## Pressure as a means of setting the volume per atom of Co7W6 (R-3m)

The question addressed here is what pressure gives Co7W6 (R-3m) a volume per atom of 12.27 Å³, within 0.01 Å³. It is answered by a sequence of PBEsol calculations in the unnamed code. Calculations are available only at the following settings: 0, 0.3, 3 and 5 GPa.

At 0 GPa, the initial calculation yields 12.39 Å³. So far the result is too high. It is known that pressure lowers the volume per atom. The search therefore moves to 3 GPa, which yields 12.28 Å³. The deviation from the target is within the tolerance, and the search stops here.